### A target maximum zone-centre phonon frequency without LO shift for ZrN (rock salt): search over the pressure

The maximum zone-centre phonon frequency without LO shift of ZrN (rock salt) is to be brought to 515.3 cm⁻¹, within 2.0 cm⁻¹. The required pressure is found by runs with PET-OMAD-S, done in UPET. Calculations can be carried out at 0, 2.5, 5 and 10 GPa, and at no other settings.

The starting point is 0 GPa. There, 501.7 cm⁻¹ is found.
Too low a value was returned by the first run. That run had been made at an extreme setting. For this reason the remaining candidates all lie on one side, and 5 GPa is taken next. The result is 523.6 cm⁻¹.
A straight line through the last two results points to about 3.1 GPa. The closest available setting, 2.5 GPa, gives 514.1 cm⁻¹.
This is within the tolerance, and the search ends.